**Tuning the band gap of Sn4TeS7 (P3m1) through the biaxial strain in the (0001) plane**

The question was which biaxial strain in the (0001) plane brings the band gap of Sn4TeS7 (P3m1) to 1.828 eV, give or take 0.010 eV. I answered it with HISS runs in the unnamed code. All crystal structures come from an earlier relaxation with r2SCAN+D3(BJ). Keep in mind that the settings are limited to -1.5, 0, +1.5 and +3 %.

First I tried 0 %. The result was 1.695 eV. The value was too low. With one point I didn't know the direction, so I tried −1.5 %. That gave 1.598 eV. A straight line through the two latest results hits the target near +2.1 %. The nearest setting is +1.5 %, and there the result was 1.773 eV. A straight line through the last two runs reaches the target at about +2.4 %. The nearest available setting is +3 %. It gave 1.826 eV. This lies within the tolerance of the target. The search took four runs.